### Search for a target effective hole mass among crystals of three elements

The question considered is which of 9 crystals of three elements reaches an effective hole mass of 0.330 mₑ, with a tolerance of 0.008 mₑ. The effective hole mass is computed candidate by candidate, with revPBE+D3(BJ) in GPAW.

Each candidate's minimum direct gap has already been calculated. The values are given in the table below.

| candidate | minimum direct gap (eV) |
|---|---|
| Cs2IF (R-3m) | 3.84 |
| In4SeS3 (P3m1) | 0.75 |
| Al2GaP3 (P3m1) | 2.31 |
| Ga4SeS3 (P3m1) | 1.39 |
| Zn4SeS3 (P-43m) | 2.04 |
| MgHgS2 (P-4m2) | 1.36 |
| Al2SeS (P-6m2) | 2.34 |
| Al4SeS3 (P3m1) | 2.35 |
| KLuS2 (R-3m) | 3.15 |

The choice of candidate is guided by earlier results for crystals of three elements: where the minimum direct gap is larger, the effective hole mass is mostly larger as well. The first calculation, for KLuS2, yields 0.509 mₑ. As the result exceeds the target, the next candidate should have a smaller minimum direct gap. Al4SeS3, with 2.35 eV, yields 0.515 mₑ. Against the guiding tendency, the value for Al4SeS3 is further from the target. The search continues, taking this into account, since the minimum direct gap is not decisive on its own. To bring the result down, a crystal with a smaller minimum direct gap is chosen, namely Zn4SeS3 at 2.04 eV, and it yields 0.348 mₑ. To bring the result down, a crystal with a smaller minimum direct gap is chosen, namely Ga4SeS3 at 1.39 eV, and it yields 0.332 mₑ. The result is close enough to 0.330 mₑ, so this is the crystal that was looked for. The search took four runs.